Picking a crystal from crystals that contain indium to match a set effective hole mass

I want to find, among 13 crystals that contain indium, one with an effective hole mass of 3.345 mₑ within 0.090 mₑ. Each candidate is calculated separately with LDA in GPAW 26.7.0. I took the crystal structures from earlier relaxations with PBEsol. For each candidate I already know the minimum direct gap from earlier calculations:

\begin{tabular}{lr}
\hline
candidate & minimum direct gap (eV) \\
\hline
Ga5In3N8 (Pm) & 0.860 \\
InAlN2 (Pmc2\_1) & 1.381 \\
RbInTe2 (I4/mcm) & 1.222 \\
Ga3InP4 (Cm) & 1.069 \\
AlGaIn2O6 (Cm) & 1.511 \\
Al2InAs2P (I-4m2) & 1.097 \\
LiInO2 (I4\_1/amd) & 2.552 \\
AlGaInP3 (Imm2) & 1.359 \\
Sc3InO6 (Cm) & 3.644 \\
Ga4InN5 (I-4) & 1.328 \\
AlGa2In3P6 (C222) & 1.085 \\
YInO3 (R3c) & 2.711 \\
Ga5InP6 (Pmm2) & 1.317 \\
\hline
\end{tabular}

Among crystals that contain indium, a larger minimum direct gap has mostly gone with a larger effective hole mass in earlier results, and this guides my choice.

I start with AlGaInP3, whose effective hole mass comes out as 0.223 mₑ.

Too low. I move to a larger minimum direct gap and choose Sc3InO6 (3.644 eV), which gives 3.299 mₑ.

The result is within the tolerance, so this is the crystal I wanted.